At which biaxial strain in the (0001) plane does the maximum zone-centre phonon frequency without LO shift of Ta2C (CdI2 type) reach 712.5 cm⁻¹, within 2.0 cm⁻¹? Calculations with PBEsol in VASP 6.6.1 answer this. Each run must use one of the following settings: -3.6, -2.4, -1.2 and 0 %.

Starting at 0 %, the result is 666.7 cm⁻¹.

The value from the first run, made at an end of the range, is too low. The settings left all lie on one side. The next run uses −1.2 % and yields 682.7 cm⁻¹.

A straight line through the last two runs reaches the target at about −3.4 %. The nearest available setting, −3.6 %, gives 711.1 cm⁻¹.

With this result inside the tolerance, the search for 712.5 cm⁻¹ is complete.